**A search among crystals that contain silver for a given formation energy**

This search looks among 12 crystals that contain silver for one with a formation energy of −1.6943 eV/atom, within 0.0900 eV/atom. Candidates are calculated one by one with OFR2 in VASP.

The following table lists the candidates with their mean atomic mass, known beforehand.

\begin{tabular}{lr}
\hline
candidate & mean atomic mass (u) \\
\hline
MnAg2Sn (Heusler) & 97.3 \\
In3AgAs2Te2 (P-4m2) & 107.2 \\
AlGaAg2S4 (I-4) & 55.1 \\
AlAgO2 (P6\_3/mmc) & 41.7 \\
LiTa2AgO6 (R3) & 57.3 \\
Ag5Pt3 (R-3m) & 140.6 \\
Zr3Al3Ag2Pd (P-62m) & 75.2 \\
AlGaAg2O4 (P-3m1) & 47.1 \\
Ta2Ag3 (I4/mmm) & 137.1 \\
InAg2Au (P4/mmm) & 131.9 \\
AlCd2AgSe4 (I-42m) & 84.4 \\
Ag2HgSiTe4 (I-42m) & 119.4 \\
\hline
\end{tabular}

For crystals that contain silver, earlier results link the mean atomic mass and the formation energy. A higher mean atomic mass mostly means a higher formation energy. The choice of candidates follows this rule.

1. First, Zr3Al3Ag2Pd is calculated. The result is −0.4653 eV/atom.
2. Too high. A crystal with a lower mean atomic mass is next. AlAgO2 has 41.7 u and gives −2.0490 eV/atom.
3. A straight line through the last two points suggests a mean atomic mass of about 49.2 u. The candidate left that comes nearest is AlGaAg2O4, with 47.1 u. It gives −1.6861 eV/atom.

This crystal meets the target. The search took three runs.